### Finding the pressure that gives KSn2Cl5 (I4/mcm) a chosen band gap

The task is to find the pressure at which the band gap of KSn2Cl5 (I4/mcm) reaches 3.74 eV, within 0.01 eV. Calculations with HSE06 in the unnamed code answer it. Relaxation of the structures was done first, with PBE. Settings are fixed in advance. They are 0, 1, 2 and 4 GPa, and runs are possible at these only.

First run: at 1 GPa, the value is 3.81 eV. The result lies above the target. A second setting is needed to see the trend. At 2 GPa, the value is 3.74 eV. This is within the tolerance. The search ends.